The target is a lattice parameter c of 6.1996 Å for SiSn3O8 (Cmmm). A deviation of up to 0.0050 Å is acceptable. We change the pressure and calculate with SevenNet-l3i5 in SevenNet. Only the following settings can be chosen for a run: 0, 5, 10, 15 and 20 GPa.

At 0 GPa, the first calculation yields 6.2279 Å. The current value is too high. Here the physics helps, since pressure usually shortens the lattice parameters. The next setting is therefore 10 GPa. It gives 6.1736 Å. Draw a straight line through the last two runs. It reaches the target at about 5.2 GPa. The nearest available setting is 5 GPa, which gives 6.2000 Å. This is within the tolerance. So the search stops here.